# Worked solution: matching the transverse strain of Ti4NbCrN6 (P-3m1) by choice of strain along [0001] under uniaxial stress

Problem: at which strain along [0001] under uniaxial stress does the transverse strain of Ti4NbCrN6 (P-3m1) reach 0.29 %, within 0.03 %? I answer this with PBEsol calculations in VASP. Runs are only possible at -1, -0.5, +0.5 and +1 %.

Starting at +1 %, I get -0.27 %. With the value too low, I use the fact that a crystal that is stretched in one direction usually shrinks across it and pick +0.5 % next. This gives -0.13 %.

I draw a straight line through the last two results. It meets the target near -1.00 %, so I run at -1 %, the closest setting, and get 0.29 %. This satisfies the tolerance, so no further run is needed.